### Finding the biaxial strain in the (001) plane at which SrLi2Nb2O7 (I4/mmm) reaches a given minimum direct gap

In this exercise, the biaxial strain in the (001) plane is varied until the minimum direct gap of SrLi2Nb2O7 (I4/mmm) equals 1.94 eV within 0.01 eV. The values are calculated with PBE using CP2K. Runs may be carried out at -1, 0, +1 and +2 %, and at no other settings.

We begin at 0 %, which yields 1.97 eV. The result lies above the target. To learn in which direction to move, we make a second run at +2 % and obtain 1.91 eV. From a linear estimate based on the last two runs, the target should be reached at about +1.0 %. The run at +1 %, the nearest possible setting, gives 1.94 eV. This value is close enough to 1.94 eV, and the search is complete after three runs.